### Which of the films that contain germanium has the wanted work function

Which of 15 films that contain germanium has a work function of 4.717 eV, within 0.030 eV? The work function is calculated for one candidate at a time, with PBEsol in Quantum ESPRESSO 7.5. The mean nearest-neighbour distance of every candidate is known from earlier calculations. We list them below.

```
candidate        crystal structure                    film  mean nearest-neighbour distance (Å)
TiPtGe2(100)                Pmn2_1                   7.4 Å                                2.521
NiPdGe2(010)                P2_1/m                   7.0 Å                                2.347
MnCoGe(11-20)             P6_3/mmc                   8.0 Å                                2.386
GeSn2Pb3(010)                 Imm2                  13.9 Å                                2.795
GeC(001)                 rock salt                  10.9 Å                                2.135
Si2GeC(11-20)                 P3m1                   3.4 Å                                1.920
Si3Ge5C2(11-20)                R3m                   5.4 Å                                2.105
TiSiGe(010)                   C2/c                  12.5 Å                                2.549
MoGe2(001)                       –  8 Å, Ge at the surface                                2.644
RuGe2(111)                fluorite                  16.9 Å                                2.513
WMoSi3Ge(010)                 Amm2                   9.1 Å                                2.532
GeSnPbC(11-20)                P3m1                   6.1 Å                                2.191
SrZnCuGe2(100)               I-4m2                   8.5 Å                                2.591
GaIr3Ge2(001)                    –  9 Å, Ga at the surface                                2.453
ZrPtGe(110)           half-Heusler                   6.5 Å                                2.581
```

For films that contain germanium, earlier results link the mean nearest-neighbour distance and the work function. A larger mean nearest-neighbour distance mostly means a smaller work function. The choice of candidates follows this rule.

TiSiGe(010) is the first candidate. It gives 4.589 eV. The result is below the target. The next choice is GaIr3Ge2(001), with a smaller mean nearest-neighbour distance of 2.453 Å. It gives 4.489 eV. GaIr3Ge2(001) does not follow the rule of thumb. Its result lies further from the target, which shows that the mean nearest-neighbour distance is not all that counts. The search continues. Since the value is too low, we move to a smaller mean nearest-neighbour distance. The candidate is NiPdGe2(010) (2.347 Å), which gives 4.556 eV. Joining the last two results by a straight line points to a mean nearest-neighbour distance near 2.092 Å. Si3Ge5C2(11-20) is nearest among those left, with 2.105 Å, and gives 4.734 eV. This crystal is the one we looked for. The search ends here.